To find the share of N replaced by O at which the volume per atom of La4B2N5 (C2/m) comes to 15.01 Å³, give or take 0.03 Å³, I did a series of SevenNet-l3i5 runs in SevenNet 0.13.0. The only settings available for runs are 0, 40, 60, 80 and 100 %.

The first run, at 80 %, gives 14.56 Å³.

The result is too low. I made a second run at 100 % to find the direction, and it gives 14.53 Å³.

That step went the wrong way, so I tried 60 %, on the other side. It gives 14.57 Å³.

Not far enough yet, so the next run is further along at 40 %, which gives 14.77 Å³.

Drawing a straight line through the last two results puts the target near 16 %. So next is 0 %, giving 15.03 Å³.

This meets the target of 15.01 Å³ within the tolerance, and I stopped after five runs.